The aim here is to find the strain along [110] under uniaxial stress that gives GeSnO2 (P4/nmm) a band gap of 0.99 eV, within 0.01 eV. All runs use rev-vdW-DF2, in Quantum ESPRESSO 7.5. The calculations cover only the settings 0, +1, +2 and +3 %.

At 0 %, the first run gives 0.94 eV. The opening run used the extreme setting at one end. Its result was too low. So the search moves inward to +2 %. This gives 1.04 eV. A straight line through the last two runs reaches the target at about +1.0 %. The nearest setting available is +1 %. It gives 0.99 eV. That is within the tolerance, so no further run is needed.